For MnAl (CsCl type), the volume per atom depends on the strain along [111] under uniaxial stress. The search seeks a volume per atom of 12.86 Å³, within 0.01 Å³. The calculations use the chgnet package with CHGNet 0.3.0. The possible settings are -1.5, -0.75, 0, +0.75 and +1.5 %. Values between them were not calculated.

A first calculation at 0 % yields 12.90 Å³. The result so far was too high. Since stretching a crystal usually gives it more volume, the next run used -1.5 %. It gave 12.81 Å³.

A straight line through the last two runs reaches the target at about -0.67 %. The nearest available setting is -0.75 %. It gives 12.86 Å³. This is within the tolerance, and the search ended.